The aim was to find the thickness of a film with (110) faces at which the electron affinity of ZnSe (zinc blende) came to 3.91 eV, within 0.02 eV. The runs used HSE06@PBE in GPAW 26.7.0. The calculations started from structures that had already been relaxed with PBE. Only a fixed set of settings was available for the simulations: 6.1, 10.1, 14.2 and 18.3 Å.

A first calculation at 14.2 Å yielded 3.84 eV. The value was below the target, but one run gave no direction, so the next was made at 6.1 Å, giving 3.54 eV.

The change was in the wrong direction, so 18.3 Å was tried next and gave 3.92 eV. With that, the target of 3.91 eV was met, and the search stopped.